We seek, among 14 crystals of space group C2/m, a crystal whose Young's modulus equals 299.90 GPa to within 10.00 GPa, calculating the Young's modulus of each candidate in turn with MACE 0.3.16 using MACE-MPA-0.

Previous calculations have established the volume per atom for each candidate, and the table that follows gathers these results.

```
candidate   volume per atom (Å³)
SnPb5Te6                   34.97
VCrPt4                     14.72
Cr2FeSe2S2                 17.83
CoCu5                      11.83
Ca2ScRuO6                  12.33
TiO2                       12.31
CoNi2B3                     7.90
Ta2Nb5P7                   15.89
Zr4VCr2N7                  10.87
Mg2TiB6                     9.08
Sr4ScNbSe8                 29.36
Cs2CuAuO2                  29.09
Al6Au5Pd                   16.97
Zr3CN2                     12.46
```

Among crystals of space group C2/m, earlier results indicate that a larger volume per atom mostly goes together with a lower Young's modulus, which served as a guide in selecting the next candidate.

The first calculation, for SnPb5Te6, returns 51.85 GPa. Because the last value is too low, Al6Au5Pd is chosen next for its smaller volume per atom of 16.97 Å³, yielding 57.16 GPa. Too low a result leads next to CoNi2B3, whose volume per atom of 7.90 Å³ is smaller, and the calculation gives 293.21 GPa. The crystal thus satisfies the requirement, and the search concluded after three runs.